One candidate at a time, GLLB-SC calculations in GPAW give the band gap of 13 crystals of space group P4_2/mnm, until one reaches 7.13 eV within 0.30 eV. The crystal structures were relaxed beforehand with r2SCAN. The candidates, with their known mean atomic mass:

```
candidate  mean atomic mass (u)
AlP                       28.98
AlAs                      50.95
HfO2                      70.16
Ga3Ru                     77.56
ZnS                       48.72
AlN                       20.49
In3Ru                    111.38
MgO                       20.15
Ga3Os                     99.85
MgTe                      75.95
CdO                       64.20
ZnO                       40.69
AlSb                      74.37
```

In crystals of space group P4_2/mnm, earlier results link a higher mean atomic mass mostly to a smaller band gap. This trend guides which candidate comes next. The first candidate is Ga3Ru, with a band gap of 0.63 eV. The result is too low. Next is MgO, whose mean atomic mass is lower (20.15 u), giving 7.12 eV. The result meets the target of 7.13 eV within tolerance, and the search ends with this crystal after two runs.